Out of 10 crystals that contain nitrogen, we want the one with a density of 4.946 g/cm³, within 0.200 g/cm³. Calculations use PBEsol in Quantum ESPRESSO 7.5 and treat one candidate at a time.

The following table gives the known mean atomic mass of each candidate.

\begin{tabular}{lr}
\hline
candidate & mean atomic mass (u) \\
\hline
YSc2In3N6 (C2/m) & 50.61 \\
TiAlN2 (R-3m) & 25.72 \\
Zr2Hf2VN5 (R-3m) & 66.04 \\
ScGa2In3N6 (Cm) & 51.08 \\
Ti3InN (Pm-3m) & 54.49 \\
AlGa3SbPN2 (Cm) & 52.11 \\
HfW3Mo2N6 (P-3m1) & 83.83 \\
NaTaN2 (R-3m) & 57.99 \\
Hg3NF3 (Pm-3m) & 96.11 \\
SiGeN2O (Cm) & 28.95 \\
\hline
\end{tabular}

Earlier results for crystals that contain nitrogen show that those with a higher mean atomic mass mostly have a higher density. We use this to decide which candidate to try next.

The first calculation, for HfW3Mo2N6, gives 13.745 g/cm³.

The value exceeds the target, so TiAlN2, with a lower mean atomic mass of 25.72 u, comes next and gives 4.825 g/cm³.

The search ends here, since this is the crystal we wanted.